**A target electronic permittivity among crystals that contain tin**

There are 11 crystals that contain tin to choose from. We want one whose electronic permittivity is 8.1, within 0.2, and we calculate one candidate at a time with PBEsol in Quantum ESPRESSO. For every candidate, the minimum direct gap is already known from earlier calculations. Here they are.

| candidate | minimum direct gap (eV) |
|---|---|
| K4SnS4 (P-43m) | 1.952 |
| SnSiO4 (P2_1/c) | 2.107 |
| SiGe4SnN8 (R3m) | 1.923 |
| Si3SnC4 (P-43m) | 1.767 |
| SnF2 (P4_12_12) | 3.697 |
| TiSnO4 (F-43m) | 3.924 |
| Si2SnO6 (C2/c) | 3.290 |
| SnSiO4 (I4_1/amd) | 2.262 |
| Sr2TiSnO6 (I4/m) | 3.080 |
| CsKSnF6 (P3m1) | 5.484 |
| Cs2SnCl6 (Fm-3m) | 2.590 |

A trend from earlier results guides the choice. Among crystals that contain tin, those whose minimum direct gap is larger mostly have an electronic permittivity that is lower.

Our first calculation is for SnF2. The electronic permittivity is 3.7. The value is below the target. We therefore choose Si3SnC4, which has a smaller minimum direct gap of 1.767 eV, and obtain 8.0. That is close enough to 8.1, and the search ends with this crystal.